Search among crystals that contain tin for a crystal with a set formation energy

Among 13 crystals that contain tin, a crystal with a formation energy of -2.311 eV/atom, within 0.090 eV/atom, is sought. Candidates are calculated one after the other with PBEsol+D3 in GPAW 26.7.0.

Below, the candidates are listed together with their volume per atom, known from earlier calculations.

```
candidate	volume per atom (Å³)
SrCaSn2O6 (P4/mmm)	13.02
Cd2SnPbP4 (I-4)	25.03
Zn2GeSnAs4 (I-4)	23.10
ZnBeSn2As4 (I-42m)	22.90
CaCdSn2O6 (R3)	13.00
ZnSnAs2 (I-42d)	24.33
BaCaSn2O6 (P4/mmm)	13.33
SnSe2 (CdI2 type)	24.54
Si3Ge2SnC2 (P3m1)	16.74
Ba3SnO (Pm-3m)	31.17
CaSnO3 (R-3)	13.19
CaSn2PbO6 (P4/mmm)	13.09
SiGe5Sn2 (P3m1)	25.07
```

In choosing candidates, use is made of earlier results for crystals that contain tin, in which a higher formation energy was mostly found where the volume per atom was larger. A first calculation was made for SnSe2, giving -0.369 eV/atom. The last result lies above the target, which points to a crystal with a smaller volume per atom. CaSnO3, at 13.19 Å³, produces -2.413 eV/atom. According to a straight line through the last two results, a volume per atom of about 13.76 Å³ is needed. The nearest remaining candidate, BaCaSn2O6 (13.33 Å³), gave -2.298 eV/atom. The target of -2.311 eV/atom is met by this crystal, so the search is ended here.